Finding a set minimum direct gap among crystals that contain sulfur

Search over 11 crystals that contain sulfur for a minimum direct gap of 0.29 eV, within 0.04 eV. Method: HSE06@PBE. Program: GPAW. One candidate per run. The calculations use structures relaxed beforehand with r2SCAN+D3(BJ). Known mean atomic mass for each candidate:

```
candidate   structure  mean atomic mass (u)
Mo2SeS3            Cm                  61.2
ZrS3           P2_1/m                  46.9
Al4Se3S          P3m1                  47.1
Sb2TeS2        I4_1md                  87.0
Al4Se3S            Cm                  47.1
Zr2HfS6         P-3m1                  61.5
HfSn2SeS5          Cm                  72.8
Ga4Se3S            Cm                  68.5
Zr2Hf3S10        C2/m                  69.2
BiSb3Te3S3         Cm                 105.3
Hf4Se3S5           Cm                  92.6
```

For crystals that contain sulfur, earlier results indicate that the minimum direct gap is mostly smaller where the mean atomic mass is higher. The search uses this to decide which candidate to try. The first candidate is HfSn2SeS5. Its minimum direct gap is 1.93 eV. Above the target. A higher mean atomic mass is needed, so BiSb3Te3S3 comes next, with 105.3 u. Its result is 0.32 eV. This crystal meets the target. Done.